Crystals of two elements: screening by Fermi velocity

Target Fermi velocity: 4.850 ×10⁵ m/s, within 0.200 ×10⁵ m/s. Candidates: 10 crystals of two elements. Calculated one by one, r2SCAN+SOC, VASP 6.6.1.

Candidates and their mean atomic mass, known in advance:

| candidate | structure | mean atomic mass (u) |
|---|---|---|
| ZrN | rock salt | 52.62 |
| Li3Pt | Fm-3m | 53.98 |
| NbTe | NiAs type | 110.25 |
| ScAl3 | Cu3Au type | 31.48 |
| AlRh | CsCl type | 64.95 |
| Li3Au | Fm-3m | 54.45 |
| PtRu | CsCl type | 148.07 |
| TiN | rock salt | 30.94 |
| YPt3 | Cu3Au type | 168.54 |
| AuBr | rock salt | 138.44 |

For crystals of two elements, a higher mean atomic mass mostly goes with a lower Fermi velocity. That is from earlier results. We use it to pick the next candidate.

Run 1 is AuBr. Its Fermi velocity comes out at 4.126 ×10⁵ m/s. Under target, so lower mean atomic mass next. Candidate NbTe, mean atomic mass 110.25 u. Result: 4.531 ×10⁵ m/s. Too low a result points to a lower mean atomic mass, and AlRh, at 64.95 u, is calculated next, yielding 5.846 ×10⁵ m/s. Search stopped. The results so far and the search rule say the wanted crystal should have a mean atomic mass between 64.95 u and 110.25 u. No untried candidate falls in that range. Closest result: NbTe, with 4.531 ×10⁵ m/s.